**Determination of the biaxial strain in the (010) plane at which ZrO2 (P2_1/c) attains a specified band gap**

At what biaxial strain in the (010) plane does the band gap of ZrO2 (P2_1/c) reach 4.85 eV, within 0.01 eV? Calculations with mBJ in VASP are used to answer this. The crystal structures had previously been relaxed with LDA. The settings open to calculation are restricted to -2.25, -1.5, -0.75 and 0 %.

At −0.75 %, the starting point, the result is 4.78 eV. This is too low, and a single run cannot show which way to move, so a second run is made at 0 %. It gives 4.76 eV. Since the last step made matters worse, the setting is moved the other way, to −1.5 %, where the result is 4.82 eV. Linear estimation from the last two runs suggests −2.25 %. Taking the nearest available setting, −2.25 %, one obtains 4.86 eV. That result lies within the tolerance, and the search is complete.